The task is to find the pressure for which the mean nearest-neighbour distance of ScAlGa2N4 (Pm) equals 1.9191 Å, allowing 0.0010 Å. Runs are done with PBEsol in VASP 6.6.1. Only 0, 2, 4 and 6 GPa can be run, and nothing else is available.

Run 1, at 2 GPa, gives 1.9251 Å. As the value is too high and pressure usually brings the atoms closer together, the search moves to 4 GPa. This gives 1.9186 Å. That meets the target of 1.9191 Å within tolerance. No further runs needed.